### Picking out one of the point defects in crystals that contain germanium by its maximum gap near the Fermi level

Which of 12 point defects in crystals that contain germanium has a maximum gap near the Fermi level of 3.6 eV, within 0.1 eV? We calculate the maximum gap near the Fermi level with PBE in Quantum ESPRESSO, one candidate at a time.

Earlier calculations give the distance to the site's neighbours of each candidate:

| candidate | crystal structure | defect | mean distance to neighbours (Å) |
|---|---|---|---|
| GeO2 | rutile | Cl-doped, cell of 24 atoms | 2.3172 |
| Si2GeN4 | P2_1/m | 6.25% S | 2.2347 |
| Si6GeC5 | P31m | Pb-doped, cell of 36 atoms | 2.2801 |
| SiGe2PbO8 | C2 | 12.5% N | 1.8991 |
| Si11Ge | P-4m2 | 4.55% B | 2.0818 |
| Zr3Ge3N8 | R3 | C-doped, cell of 28 atoms | 2.0455 |
| Si3Ge3N8 | P-6 | O-doped, cell of 28 atoms | 1.8285 |
| TiGeO4 | Cmmm | V-doped, cell of 24 atoms | 1.9435 |
| Ge2SiN4 | Cc | Ga-doped, cell of 28 atoms | 1.9307 |
| Mg2SiGeN4 | Pc | O-doped, cell of 32 atoms | 2.0418 |
| Si3GeO8 | Cmmm | Al-doped, cell of 24 atoms | 1.8878 |
| Si5Ge | P3m1 | P-doped, cell of 36 atoms | 2.3415 |

Among point defects in crystals that contain germanium, a larger distance to the site's neighbours mostly goes with a smaller maximum gap near the Fermi level, according to earlier results. This guides our next pick. Our first choice, C-doped Zr3Ge3N8, yields 0.7 eV. Since the value lies below the target, we move to a smaller distance to the site's neighbours and take Al-doped Si3GeO8, at 1.8878 Å. It yields 3.6 eV. This is the crystal we are looking for, so the search stops here.